Searching phosphorus-doped crystals for a given maximum gap near the Fermi level

The task: find, among 9 phosphorus-doped crystals, a crystal whose maximum gap near the Fermi level is 1.332 eV within 0.060 eV. We run PBE in the unnamed plane-wave code, one candidate at a time. Earlier calculations give the change in volume per atom of each candidate. The table below lists them.

| candidate | crystal structure | defect | change in volume (%) |
|---|---|---|---|
| SiGe | zinc blende | P-doped, cell of 32 atoms | −1.205 |
| MnCd2S3 | P3m1 | P-doped, cell of 24 atoms | −0.580 |
| SrWO4 | I4_1/a | P-doped, cell of 24 atoms | 6.356 |
| ZnS | wurtzite | P-doped, cell of 36 atoms | 0.112 |
| KBiTe2 | R-3m | P-doped, −0.8% biaxial strain in the (0001) plane, cell of 28 atoms | −0.508 |
| Y2O3 | C2/m | P-doped, cell of 30 atoms | 3.226 |
| Cd2SeS | Pm | P-doped, cell of 32 atoms | −0.850 |
| TiSi2O6 | C2 | P-doped, cell of 36 atoms | 2.952 |
| HfSn3S8 | R-3m | P-doped, cell of 48 atoms | 0.579 |

The choice follows a trend seen for phosphorus-doped crystals. Earlier results show that a larger change in volume per atom mostly comes with a larger maximum gap near the Fermi level. For P-doped KBiTe2, the first candidate, the maximum gap near the Fermi level is 1.071 eV. The result falls short, so we pick P-doped HfSn3S8, whose change in volume per atom is larger at 0.579 %. We get 0.343 eV. The result for P-doped HfSn3S8 moved away from the target, against the rule of thumb, so change in volume per atom is not all that counts. We continue. Since that is too low, we choose P-doped Y2O3, with a larger change in volume per atom of 3.226 %, and obtain 2.462 eV. Too high. We move to a smaller change in volume per atom and take P-doped TiSi2O6, with 2.952 %, which gives 1.360 eV. The search stops with this crystal, since it is the one we were looking for.